To find the pressure that gives GeO2 (rutile) a bulk modulus of 236.2 GPa within 4.0 GPa, I ran a series of PET-OMAD-S calculations with UPET. I could run the calculations only at the following settings: 0, 4, 8 and 12 GPa.

At 0 GPa, the first calculation yielded 227.8 GPa. At the extreme setting used first, the result came out too low. This left settings on one side only, and the following run, at 8 GPa, gave 264.4 GPa. With the target bracketed by 0 GPa and 8 GPa, I chose 4 GPa, which lies in between, and obtained 246.2 GPa. This search found no suitable setting. For the neighbouring settings 0 GPa and 4 GPa, the results lie on either side of 236.2 GPa, each outside the tolerance. I take 0 GPa, at 227.8 GPa, as the closest, and linear interpolation suggests about 1.8 GPa.

I list the runs here in the order in which they were performed.

```
pressure (GPa)  bulk modulus (GPa)
0                            227.8
8                            264.4
4                            246.2
```